Worked problem: a target formation energy among crystals of space group Pbca

Sought is a crystal among 9 crystals of space group Pbca whose formation energy lies within 0.0700 eV/atom of −1.7292 eV/atom. Calculations use PBEsol in VASP 6.6.1, one candidate after another. Known volumes per atom of the candidates, from earlier calculations, are listed below.

| candidate | volume per atom (Å³) |
|---|---|
| GeO2 | 9.803 |
| CdSb | 28.420 |
| ZnSn | 22.649 |
| TiO2 | 10.665 |
| NiP | 12.254 |
| SnO2 | 12.768 |
| ZnBi | 26.275 |
| ZnSb | 23.802 |
| CdAs | 23.367 |

To choose the next candidate, use the trend seen earlier for crystals of space group Pbca: those with a larger volume per atom mostly have a higher formation energy.

Starting with ZnBi, the result is 0.1386 eV/atom. The result lies above the target, so SnO2, whose volume per atom is smaller at 12.768 Å³, is tried. It gives −1.7184 eV/atom. Since this result meets the target within the tolerance, this crystal is the answer.